Let us ask at what pressure the minimum direct gap of CF4 (C2/c) equals 12.345 eV, allowing a tolerance of 0.030 eV. The answer comes from calculations with HSE06+D3, made in VASP 6.6.1. Only a discrete set of settings can be examined here, namely 0, 1, 2 and 3 GPa.

Starting at 0 GPa, we find 11.857 eV. The first run used a setting at one end of the available range, and its value came out too low. Only the settings on one side of it therefore remain, and the next is 2 GPa, which gives 12.361 eV.

The target of 12.345 eV is thus met within the tolerance, and the search ends. An interpolation between the runs places the exact value of 12.345 eV at about 1.94 GPa.